To find which of 15 crystals of three elements reaches a maximum zone-centre phonon frequency without LO shift of 617.1 cm⁻¹ within 20.0 cm⁻¹, the candidates are calculated one by one with PET-MAD-S 1.6 in UPET. Values of the bulk modulus, known from earlier calculations, are collected below for all candidates.

```
candidate         structure  bulk modulus (GPa)
AlCuAg                 P3m1                 102
Nb2SiC                 R-3m                 197
TiNb2Si6               C222                 154
NbSi2C3                P3m1                 204
HfWS4                    Pc                 113
ZrPtSi2              Pmn2_1                 145
NbWC                    R3m                 258
BaNaF3     cubic perovskite                  62
In5AsP4                 R3m                  63
LiAg5Pb2                 Pm                  59
Ge2Se3S                  C2                  22
YSc4N5                 I4/m                 179
HfMo5N6               P-6m2                 280
Ge7SnPb4                 Cm                  48
Ti2Nb3N5               C2/m                 273
```

The choice of the next candidate draws on earlier results for crystals of three elements: there, a higher bulk modulus mostly accompanies a higher maximum zone-centre phonon frequency without LO shift.

1. The first candidate is LiAg5Pb2, with a maximum zone-centre phonon frequency without LO shift of 274.5 cm⁻¹.
2. With the value too low, NbSi2C3 follows, having a higher bulk modulus of 204 GPa. It gives 856.2 cm⁻¹.
3. From a straight line through the last two points, a bulk modulus of about 144 GPa should meet the target. The nearest candidate left is ZrPtSi2, at 145 GPa, giving 381.8 cm⁻¹.
4. The last two results, joined by a straight line, point to a bulk modulus of about 174 GPa. With 179 GPa, YSc4N5 comes closest of the remaining candidates. Its result is 566.5 cm⁻¹.
5. A straight line through the last two results puts the target at a bulk modulus of about 188 GPa. Of the candidates left, Nb2SiC comes nearest at 197 GPa, and it gives 615.4 cm⁻¹.

The tolerance is satisfied, which identifies this crystal as the one the search was looking for.